At which thickness of a hydrogen-capped film with (11-20) faces does the ionisation energy of SiGe (wurtzite) reach 4.59 eV, within 0.03 eV? This section answers the question with r2SCAN calculations in the unnamed plane-wave code. The runs can only be made at the following settings: 5.9, 7.9, 9.9 and 11.9 Å.

The search begins with a run at 7.9 Å, which gives 4.90 eV. The result lies too high. One point alone does not show the trend, so we add a run at 11.9 Å, which yields 4.60 eV. Since this is close enough to 4.59 eV, the search is complete.